Target: a band gap of 1.38 eV for WSeS (R3m), within 0.01 eV. Setting: pressure. Method: GFN1-xTB in tblite. The available settings are limited to 0, 1, 2 and 3 GPa.

At 3 GPa, the first result is 1.32 eV. Run one used an extreme setting, and its value was too low. That leaves settings on one side only, and 1 GPa comes next, giving 1.44 eV. Drawing a straight line through the last two results puts the target near 2.0 GPa. We run the nearest available setting, 2 GPa, and get 1.37 eV. That is within tolerance of the target, so the search stops here after three runs.